Among 8 crystals of space group P-4m2, we want the one whose band gap lies within 0.05 eV of 1.82 eV. We calculate the band gap for one candidate at a time with LDA, using Elk. Structural relaxation was done separately, with PBE, ahead of the calculations reported here.

The candidates and their known mean atomic mass are listed below.

```
candidate  mean atomic mass (u)
YGaN2                      46.7
Ga2PN                      46.1
In2PN                      68.7
ScNbO4                     33.6
SnC3                       38.7
Ga3AlAs4                   67.0
LuNbO4                     55.3
HgCdSe2                   117.7
```

For crystals of space group P-4m2, previous results indicate that the band gap mostly falls as the mean atomic mass rises: a higher mean atomic mass tends to mean a smaller band gap. The choice of candidate follows this trend.

1. Starting with Ga3AlAs4, we obtain 0.30 eV.
2. To bring the value up toward the target, we try a lower mean atomic mass. ScNbO4, at 33.6 u, gives 1.84 eV.

That result is within the tolerance, so this crystal is the one sought.